The question is at what pressure the volume per atom of Hf2SnPbO6 (P4/mmm) equals 13.526 Å³, give or take 0.040 Å³. Each run is a PBE calculation in CP2K 2026.2. Keep in mind that runs are restricted to 0, 3, 6 and 9 GPa.

A first run at 0 GPa comes out at 14.067 Å³. So far the result is too high. We know that pressure lowers the volume per atom. That points to 6 GPa, which gives 13.612 Å³. The last step helped but fell short, so we go on to 9 GPa, which gives 13.410 Å³. Between 6 GPa and 9 GPa there are no other settings, and the target of 13.526 Å³ lies between their results. Neither result is within the tolerance, so no setting fits. The best we have is 6 GPa, giving 13.612 Å³. A linear estimate places the target near 7.3 GPa.